Finding a set mean nearest-neighbour distance among crystals that contain silicon

This search covers 15 crystals that contain silicon. The target mean nearest-neighbour distance is 1.796 Å, within 0.040 Å. Candidates are calculated one after the other with PET-OMAD-S in UPET 0.3.1. Known mean atomic mass of the candidates:

<table>
<tr><th>candidate</th><th>structure</th><th>mean atomic mass (u)</th></tr>
<tr><td>W4SiGe7</td><td>Imm2</td><td>106.0</td></tr>
<tr><td>Si2Sn</td><td>P-3m1</td><td>58.3</td></tr>
<tr><td>Si4GeC5</td><td>Cm</td><td>24.5</td></tr>
<tr><td>Ba3Si2</td><td>P4_32_12</td><td>93.6</td></tr>
<tr><td>GaAg2Si2B</td><td>P-6m2</td><td>58.7</td></tr>
<tr><td>Au4SiPbP4</td><td>Amm2</td><td>114.7</td></tr>
<tr><td>Si2GeSnC2</td><td>I-4m2</td><td>45.3</td></tr>
<tr><td>TiSi</td><td>rock salt</td><td>38.0</td></tr>
<tr><td>MgScZr6Si8</td><td>C2</td><td>52.6</td></tr>
<tr><td>VCoSi</td><td>half-Heusler</td><td>46.0</td></tr>
<tr><td>Ti4PdPt3SiSn3</td><td>R3m</td><td>105.6</td></tr>
<tr><td>HfSi2N4</td><td>R3m</td><td>41.5</td></tr>
<tr><td>Hf2TaVSi4</td><td>Pmmm</td><td>87.7</td></tr>
<tr><td>SiP2O7</td><td>P6_3/m</td><td>20.2</td></tr>
<tr><td>SiC</td><td>C2/c</td><td>20.0</td></tr>
</table>

Earlier data on crystals that contain silicon: mean atomic mass and mean nearest-neighbour distance mostly rise together. So a higher mean atomic mass points to a larger mean nearest-neighbour distance. This guides the selection. The first candidate, Ti4PdPt3SiSn3, gives 2.579 Å. Above the target. Next candidate: HfSi2N4, with a lower mean atomic mass of 41.5 u. Result: 1.873 Å. A straight line through the last two results puts the target at a mean atomic mass of about 34.5 u. Of the candidates left, TiSi comes nearest with 38.0 u, and it gives 2.513 Å. This step went away from the target, although the rule of thumb said otherwise. So the mean atomic mass does not explain everything. TiSi is set aside, and the search continues. Since the value is too high, the search moves to a lower mean atomic mass. For SiC, with 20.0 u, 1.768 Å is obtained. This is the crystal we were looking for. No further candidate is needed.